## Selecting from crystals that contain manganese by density

Find which of 11 crystals that contain manganese has a density within 0.40 g/cm³ of 6.86 g/cm³. Each candidate is calculated in turn, using HSE06 in the unnamed plane-wave code.

The candidates are listed below with their mean atomic mass, which is known beforehand.

| candidate | structure | mean atomic mass (u) |
|---|---|---|
| Mn2As2O7 | C2/m | 33.8 |
| SrMnSO6 | P312 | 30.1 |
| MnCuAgSiTe4 | I-4 | 95.6 |
| MnCoIrGe | F-43m | 94.7 |
| ZrMnIrSi | F-43m | 91.6 |
| MgMnF6 | Fm-3m | 24.2 |
| MnIr | P4/mmm | 123.6 |
| HfMnIrGe | F-43m | 124.6 |
| MnO | wurtzite | 35.5 |
| MnCd2Re5Ge4 | Cmmm | 125.1 |
| MnCo2Ge | Heusler | 61.4 |

Earlier results for crystals that contain manganese show that those with a higher mean atomic mass mostly have a higher density. This guides the choice.

We begin with SrMnSO6, which gives 4.31 g/cm³.

The result is too low, so a crystal with a higher mean atomic mass comes next: MnCo2Ge, with a mean atomic mass of 61.4 u. It gives 8.70 g/cm³.

Too high, so MnO is tried next, with its lower mean atomic mass of 35.5 u. Result: 4.31 g/cm³.

Hence the search for the target of 6.86 g/cm³ ends after three runs with no match. Both the guiding rule and the results obtained call for a mean atomic mass between 35.5 u and 61.4 u, and none of the candidates still untried meets this. The nearest was MnCo2Ge's value of 8.70 g/cm³.